At which share of Zr replaced by Hf does the lattice parameter c of Zr2CN (R-3m) reach 16.0824 Å, within 0.0030 Å? This section answers the question with PET-OMat-S calculations in UPET 0.3.1. Calculations are available only at 0, 7.14, 12.5 and 25 %.

Beginning at 25 %, the calculation returns 16.0745 Å. A value that is too low at the extreme setting of the range leaves only one direction open. The search continued with 7.14 % and obtained 16.1033 Å. Because the target lies between the values at 7.14 % and 25 %, the search continues at 12.5 %, where the result is 16.0918 Å. The neighbouring settings 12.5 % and 25 % give results on either side of 16.0824 Å, both outside the tolerance. No setting in the search satisfies it. The best available is 25 %, with 16.0745 Å, while a linear estimate puts the target at about 19.3 %.